The aim is to find the strain along [100] under uniaxial stress at which Ag4SiGeS6 (P1) has a minimum direct gap of 1.970 eV, within 0.010 eV. The runs were made with HSE06 in VASP 6.6.1. The calculations start from structures that had been relaxed beforehand with r2SCAN. The choice is limited to -2, -1, 0, +1 and +2 %, since these are the only settings at which runs can be made.

The result of the first run, at 0 %, is 2.021 eV. The value is too high, but one run alone does not show the direction. A run at +1 % follows and gives 1.967 eV. The result lies within the tolerance, and the search stops here.